Tuning the volume per atom of GaP (zinc blende) by share of P replaced by Sb

At which share of P replaced by Sb does GaP (zinc blende) have a volume per atom of 26.3 Å³, within 0.4 Å³? We answer this question with PET-MAD-S 1.6 calculations in UPET. Only the settings 0, 25, 50, 75 and 100 % are open to us for calculations.

We start at 50 % and obtain 24.3 Å³. This is too low, and one run does not show which way to move, so we make a second run at 100 %. It gives 28.9 Å³. From a linear estimate based on the last two runs, we expect the target near 72 %. We run at 75 %, the closest available setting, and obtain 26.5 Å³. This lies within the tolerance of the target, so the search ends after three runs.